At which biaxial strain in the (001) plane does the minimum direct gap of TaNbO5 (Pm) come to 2.38 eV, within 0.02 eV? To answer this, TPSS calculations are run in Quantum ESPRESSO at several settings. Before these calculations, the structures had been relaxed with a different method, r2SCAN. Calculations are possible at 0, +0.8, +1.6 and +2.4 %. Settings in between these values are not covered.

The search starts at 0 %, where the result is 2.59 eV.

With the first run at the edge of the available settings already too high, the search can only continue in one direction. It proceeds to +0.8 %, where the result is 2.38 eV.

That is close enough to the target of 2.38 eV, and the search stops after two runs.